### A target minimum direct gap among crystals of space group P3m1 that contain oxygen

Aim: among 11 crystals of space group P3m1 that contain oxygen, find one with a minimum direct gap of 3.97 eV, within 0.20 eV. Candidates are calculated one by one with PBEsol in SIESTA 5.4.2.

The mean atomic mass of each candidate is already known and is listed below.

\begin{tabular}{lr}
\hline
candidate & mean atomic mass (u) \\
\hline
LaAlO3 & 43 \\
ScBiO3 & 60 \\
CaZnCdO3 & 44 \\
LaScO3 & 46 \\
Si3CO8 & 19 \\
Zr2SiGeO8 & 34 \\
ZrSi2GeO8 & 29 \\
HfSi2GeO8 & 36 \\
TiSi2GeO8 & 25 \\
AgSbSO & 69 \\
LaAgSO & 74 \\
\hline
\end{tabular}

Among crystals of space group P3m1 that contain oxygen, a higher mean atomic mass has mostly gone with a smaller minimum direct gap in earlier results. The search uses this as a guide, within crystals of space group P3m1 that contain oxygen.

For LaAlO3, the first candidate, the minimum direct gap is 2.50 eV. Too low. The next candidate should have a lower mean atomic mass, so TiSi2GeO8 (25 u) is tried. It gives 4.48 eV. A straight line through the last two results puts the target at a mean atomic mass of about 30 u. Of those left, ZrSi2GeO8 comes nearest (29 u) and gives 4.38 eV. That is too high, so next comes a crystal with a higher mean atomic mass: Zr2SiGeO8, at 34 u. It gives 3.51 eV. The search stops here without a result. The target was 3.97 eV. Going by the rule and the values gathered, the mean atomic mass should lie between 29 u and 34 u, yet no candidate still to be tried falls within those bounds. ZrSi2GeO8 came closest, at 4.38 eV.